Tuning the transverse strain of W2Mo2Se3S5 (Pm) by strain along [100] under uniaxial stress

Goal: a transverse strain of 0.16 % (within 0.04 %) for W2Mo2Se3S5 (Pm), reached by changing the strain along [100] under uniaxial stress. Calculations were done with GFN1-xTB in tblite 0.8.0. Calculations could be set up at -2.4, -1.2, +1.2 and +2.4 % and at no other settings.

A first run was made at +2.4 % and gave −0.36 %.

Because a crystal that is stretched in one direction usually shrinks across it and the last result was too low, the next setting followed directly: −1.2 %. Its run gave 0.18 %.

This was within the tolerance, so the search ended after two runs.